### Finding the strain along [001] under uniaxial stress that gives Ba3SrO4 (Pm-3m) the wanted density

Question for this entry: at which strain along [001] under uniaxial stress does the density of Ba3SrO4 (Pm-3m) come to 5.63 g/cm³ (within 0.01 g/cm³)? I answer it with PBE runs in Quantum ESPRESSO 7.5. The settings open to me are 0, +1.5, +3 and +4.5 %, and nothing else.

I started at 0 % and got 5.67 g/cm³.

Result is too high. From physics, stretching a crystal usually lowers its density. Next I ran +3 %, and it gave 5.59 g/cm³.

Drawing a straight line through the last two points puts the target near +1.5 %. At +1.5 %, the nearest available, the result is 5.63 g/cm³.

Close enough to 5.63 g/cm³. Search done.